To find the strain along [001] under uniaxial stress that brings the minimum direct gap of ZrHf3O8 (P-42m) to 6.50 eV (within 0.02 eV), a series of HSE06@PBE calculations was run in GPAW. Before these calculations, all structures were relaxed using r2SCAN. Runs are available only at -3, -2, -1 and 0 %.

Starting at -2 % yields 6.31 eV. Too low. With only one point the direction is unclear, so -1 % was tried next, giving 6.46 eV. Not far enough yet. At 0 %, one step further, the result is 6.50 eV. That is within tolerance of the target, so the search stops here.